# Finding the biaxial strain in the (001) plane that gives Mn2AsCl (P4mm) a chosen mean nearest-neighbour distance

At which biaxial strain in the (001) plane does Mn2AsCl (P4mm) have a mean nearest-neighbour distance of 2.4393 Å, within 0.0009 Å? Calculations with rev-vdW-DF2 in VASP 6.6.1 provide the answer. We cannot choose the setting freely, because runs are possible only at -1.2, 0, +1.2 and +2.4 %.

We start at 0 % and obtain 2.4270 Å. As stretching a crystal usually moves its atoms apart, and the present value is too low, the search moves towards +1.2 %. With this setting we obtain 2.4330 Å. Drawing a straight line through the last two results, we expect the target near +2.5 %. We run the closest available setting, +2.4 %, and obtain 2.4398 Å. The result therefore meets the target of 2.4393 Å within the tolerance, and we end the search.